### Searching films with (11-20) faces for a target ionisation energy

Here 10 films with (11-20) faces are searched for an ionisation energy of 6.204 eV, within 0.060 eV, with one candidate at a time calculated by HSE06@PBE in GPAW 26.7.0. Prior to the calculations, PBEsol was used to relax the crystal structures. Earlier calculations provide the band gap for every candidate, as collected in the following table.

| candidate | crystal structure | film | band gap (eV) |
|---|---|---|---|
| CdHgS2(11-20) | R3m | 6.2 Å | 2.156 |
| Ca2NCl(11-20) | R-3m | 10.9 Å | 2.209 |
| Zn3Te2S(11-20) | P3m1 | 4.1 Å | 3.473 |
| Mg3P2(11-20) | P-3m1 | 8.3 Å | 1.618 |
| Al2O3(11-20) | R3m | 7.6 Å | 4.974 |
| CdPbSe2(11-20) | R-3m | 6.2 Å | 0.802 |
| GaAlSb2(11-20) | P3m1 | 4.3 Å | 1.961 |
| Zn3Te2Se(11-20) | P3m1 | 4.2 Å | 3.265 |
| LaLuO3(11-20) | P3m1 | 7.5 Å | 4.374 |
| Zn4TeSe2S(11-20) | P3m1 | 8.0 Å | 2.854 |

Since earlier results for films with (11-20) faces show a larger band gap mostly going with a higher ionisation energy, the candidates are chosen accordingly.

To begin with, Zn4TeSe2S(11-20) is calculated and yields 6.077 eV.

The value falls short, so the choice falls on a larger band gap: Zn3Te2Se(11-20) (3.265 eV) yields 6.041 eV.

For Zn3Te2Se(11-20), the result moved away from the target, against the rule of thumb, so the band gap is evidently not all that counts. The search goes on. With the result below the target, Zn3Te2S(11-20) is chosen for its larger band gap of 3.473 eV. It gives 6.174 eV.

The crystal thus meets the target within the tolerance, and the search ended.